At which biaxial strain in the (11-20) plane does the maximum zone-centre phonon frequency without LO shift of Si3Ge (P-6m2) reach 487.66 cm⁻¹, within 0.70 cm⁻¹? Calculations with PBEsol in GPAW 26.7.0 answer this. We can compute the crystal only at -0.75, 0, +0.75 and +1.5 %.

A first calculation at 0 % yields 491.41 cm⁻¹.

Too high. To find the direction, we add a run at +1.5 % and obtain 483.37 cm⁻¹.

Drawing a straight line through the two latest points puts the target near +0.70 %. At +0.75 %, the nearest setting we can use, the value is 487.39 cm⁻¹.

That is within the tolerance, so the search stops here.

The table below lists every run described above, in the order we carried them out.

| strain (%) | max. phonon at Γ, no LO shift (cm⁻¹) |
|---|---|
| 0 | 491.41 |
| 1.5 | 483.37 |
| 0.75 | 487.39 |